**Selecting from crystals that contain fluorine by longitudinal speed of sound**

Goal: a longitudinal speed of sound of 8.28 km/s (tolerance 0.20 km/s) among 13 crystals that contain fluorine. Method: PET-MAD-S 1.6 in UPET, one candidate per run. I start from the volume per atom of the candidates, which earlier calculations have already determined. The values are listed below.

| candidate | structure | volume per atom (Å³) |
|---|---|---|
| Al4N3F3 | C2 | 9.709 |
| BaHF | half-Heusler | 20.089 |
| Ga2In2N3F3 | R3 | 13.617 |
| NaAgF2 | P4/mmm | 14.049 |
| Sr2CdSe2F2 | P-4m2 | 22.389 |
| RbKZrF6 | P-3m1 | 16.467 |
| CsNaF2 | P4/mmm | 22.051 |
| Na2HF | P4/mmm | 12.579 |
| Ca2MgF6 | P-3m1 | 12.301 |
| CsTiTlF6 | P3m1 | 17.186 |
| Li2ClF | P4/mmm | 12.875 |
| Cs3RbF4 | Pm-3m | 26.148 |
| Sc2InF9 | Cmmm | 16.826 |

I guide the choice by a trend seen in earlier results for crystals that contain fluorine: those with a larger volume per atom mostly have a lower longitudinal speed of sound. I started with BaHF and obtained 4.19 km/s. The result is below the target. Next came Al4N3F3, with a smaller volume per atom of 9.709 Å³, which gave 8.27 km/s. This crystal is the one I was looking for.